# Finding the share of In replaced by Al that gives ScInN2 (C2/m) the volume per atom we want

Which share of In replaced by Al gives ScInN2 (C2/m) a volume per atom of 10.92 Å³, to within 0.10 Å³? We find out by calculating with PBEsol in VASP 6.6.1. We can only run calculations at 0, 33.3, 66.7 and 100 %, so those are the settings we have to work with.

Running first at 100 %, we get 9.88 Å³. Starting at an end of the range, we get a value that is too low. That leaves one direction to search in. 33.3 % comes next and gives 11.20 Å³. Since 33.3 % and 100 % bracket the target, we go to 66.7 %, between the two, and get 10.55 Å³. The results for the neighbouring settings 33.3 % and 66.7 % straddle 10.92 Å³, but neither comes within the tolerance. 33.3 % is the closer of the two and gives 11.20 Å³. Joining the two results with a straight line, we reach 10.92 Å³ at about 48 %.